To find where the ionisation energy of LiBC (P6_3/mmc) comes to 4.4 eV, within 0.1 eV, we vary the thickness of a film with (11-20) faces and calculate each setting with LDA in VASP 6.6.1. The atomic positions and cell shapes are relaxed beforehand with PBE. Only the settings 4.1, 5.5, 6.9 and 8.2 Å are available for calculation.

The search opens at 4.1 Å with a result of 4.0 eV. The search starts at an extreme setting, and the value there is too low. That leaves only one direction to go. Setting 5.5 Å comes next and yields 4.4 eV. This one is within the tolerance, and the search finishes.